To establish the biaxial strain in the (010) plane that gives ZnCdSeS (Pmm2) a maximum zone-centre phonon frequency without LO shift of 247.1 cm⁻¹ (tolerance 0.6 cm⁻¹), a series of PBE calculations was performed with VASP. Runs are available at -1, 0, +1 and +2 % and at no other settings.

We began at -1 %, which yielded 259.2 cm⁻¹. An extreme setting was used for the first run, and its value exceeded the target. The remaining candidates therefore all lay to one side of it. Moving to +1 % gave 251.3 cm⁻¹. The last two results, joined by a straight line, point to about +2.1 %. A calculation at the nearest available setting, +2 %, gave 247.2 cm⁻¹. With this value inside the tolerance, the search was concluded.